At what share of Sn replaced by Zr is the density of SnO2 (C2/m) 4.709 g/cm³, to within 0.070 g/cm³? We find out with rigid-ion Morse calculations in LAMMPS. Runs are possible only at 0, 25, 50, 75 and 100 %.

A run at 75 % opens the search with 4.862 g/cm³. That is too high. One run does not show which way to go, so a second run follows at 25 %. It gives 5.586 g/cm³.

The value moved away from the target. We turn around and try 100 %, which gives 4.527 g/cm³. The search ends without a match. The target of 4.709 g/cm³ lies between the results for 75 % and 100 %, two neighbouring settings, yet both miss by more than the tolerance. 75 % comes closest and gives 4.862 g/cm³. Linear interpolation puts the target at about 86 %.

Here are the runs, listed in the order in which they were carried out.

| share replaced (%) | density (g/cm³) |
|---|---|
| 75 | 4.862 |
| 25 | 5.586 |
| 100 | 4.527 |